In this example we had 11 crystals of space group Pmma and wanted to find one with a Debye temperature of 323.70 K, within 10.00 K. We calculated the Debye temperature with MACE-MPA-0 in MACE, one candidate at a time. The volume per atom of each candidate was already known from earlier calculations. We listed these values in the table below.

```
candidate	volume per atom (Å³)
FeCoNi2	11.2
ZrPtGe2	17.7
MgCd	21.5
HfTiGe2	17.6
BaCuO2	16.3
MgZnSnO4	12.0
Fe2NiCuPt4	13.9
CoPt	13.5
NbMoN2	10.5
ScVSi2	14.9
Mn2Fe3Co3	11.5
```

Our choice was guided by earlier results for crystals of space group Pmma. In those, a larger volume per atom had mostly come with a lower Debye temperature.

As the first candidate we took CoPt. The result was 336.58 K.

Since the value was too high, the next candidate needed a larger volume per atom. We took ScVSi2 (14.9 Å³), which gave 257.30 K.

From a linear estimate through the last two points, the target lay near a volume per atom of 13.7 Å³. The nearest candidate left was Fe2NiCuPt4, with 13.9 Å³. Its result was 327.00 K.

That was close enough, and we had found the crystal we were after.